Which of 14 crystals that contain molybdenum has a formation energy of -0.838 eV/atom, within 0.030 eV/atom? I calculate the formation energy one candidate at a time with r2SCAN in VASP 6.6.1.

Earlier calculations give the volume per atom of each candidate:

| candidate | volume per atom (Å³) |
|---|---|
| NbMoSi4 (Cmme) | 14.0 |
| HfNb3Mo2C3 (P3m1) | 13.8 |
| NbAl6Mo (P4/mmm) | 15.3 |
| MoB (Cmcm) | 10.3 |
| NbMoC (P4/nmm) | 13.0 |
| PtWMoSi3 (Amm2) | 14.2 |
| HfMoCN (P-6) | 11.9 |
| NbMo (P2/m) | 16.7 |
| TiMo3N2 (Imm2) | 11.9 |
| HfMo2N3 (P-6m2) | 10.6 |
| ReMo3 (P4/mmm) | 15.5 |
| Mo3As2P (R32) | 15.6 |
| WMoSiN (Pmm2) | 12.8 |
| Ni4WMo3O16 (C2) | 10.5 |

Guide for the choice: in earlier results for crystals that contain molybdenum, crystals with a larger volume per atom have mostly had a higher formation energy.

The search begins with Ni4WMo3O16, with a formation energy of -1.908 eV/atom. Below the target, so the next candidate should have a larger volume per atom. NbAl6Mo, at 15.3 Å³, gives -0.398 eV/atom. Too high. I pick HfNb3Mo2C3, with a smaller volume per atom of 13.8 Å³, and get -0.502 eV/atom. That is too high, so I turn to a crystal with a smaller volume per atom: WMoSiN, at 12.8 Å³. It gives -0.126 eV/atom. Contrary to the rule of thumb, the result for WMoSiN drifted away from the target. The volume per atom is not the only factor. To bring the value down, we pick a crystal whose volume per atom is smaller: HfMo2N3, at 10.6 Å³. The result is -0.823 eV/atom. It matches the target of -0.838 eV/atom, and I stop after five runs.